Finding the share of Hg replaced by Zn at which MgCdHg2Te4 (Pmm2) reaches a target lattice parameter a

For MgCdHg2Te4 (Pmm2), we look for the share of Hg replaced by Zn that brings the lattice parameter a to 4.54 Å, allowing a deviation of 0.01 Å, and we do so by running PET-MAD-S 1.6 calculations in UPET. We should keep in mind that runs are possible only at 0, 25, 50, 75 and 100 %.

Starting at 0 %, we obtain 4.64 Å.

The first run was made at one end of the range of settings, and its value came out too high. Only settings on one side of it are left to try, so we turn next to 50 %, which gives 4.54 Å.

Since this is within the tolerance of the target, the search ends at this point.